Looking for the pressure that gives MnFeNiPt (Cmmm) the wanted lattice parameter a

Goal for MnFeNiPt (Cmmm): find the pressure at which its lattice parameter a reaches 7.1263 Å, within 0.0020 Å. We calculate this with LDA in VASP 6.6.1. The available settings are limited to 0, 1.5, 3 and 4.5 GPa, and the answer must be sought among these.

At 0 GPa the first run comes out at 7.1577 Å. With the value too high and knowing that pressure usually shortens the lattice parameters, we step over to 3 GPa. That run gives 7.1260 Å. That is within the tolerance, so the search stops here after two runs. By interpolation between runs, 7.1263 Å exactly would sit at about 2.97 GPa.